Among 12 crystals of three elements, I looked for one with a minimum direct gap of 2.09 eV, within 0.10 eV. I calculated the minimum direct gap with r2SCAN+rVV10 in VASP, one candidate at a time. The structures used here had already been relaxed with PBEsol.

Each candidate is listed below with its mean atomic mass, known in advance.

| candidate | mean atomic mass (u) |
|---|---|
| LiSbO2 (C2/c) | 40 |
| Al3InO6 (R-3) | 29 |
| HfTiO4 (P2_1/m) | 48 |
| Si3Ge3N8 (C2) | 30 |
| YNbO4 (P-42_1m) | 41 |
| HfSnS4 (I-4) | 71 |
| Ba2HN (R-3m) | 72 |
| InTlI2 (P4/mmm) | 143 |
| Cd4SiS6 (Cc) | 61 |
| Mg5ZnO6 (C2/m) | 24 |
| NaNO3 (R-3c) | 17 |
| Zr3HfSe8 (P-43m) | 90 |

Among crystals of three elements, the earlier calculations mostly pair a higher mean atomic mass with a smaller minimum direct gap. I applied this rule only to crystals of three elements when choosing the next candidate.

The first candidate was HfTiO4. Its minimum direct gap came out as 3.35 eV. Since the result was too high, the next candidate needed a higher mean atomic mass. I chose Ba2HN, with 72 u, and got 1.53 eV. Following a straight line through the last two results leads to a mean atomic mass of about 65 u. I ran Cd4SiS6, the nearest remaining candidate at 61 u, and obtained 2.03 eV. That matches the target of 2.09 eV within the tolerance, which makes this crystal the one sought. The search took three runs.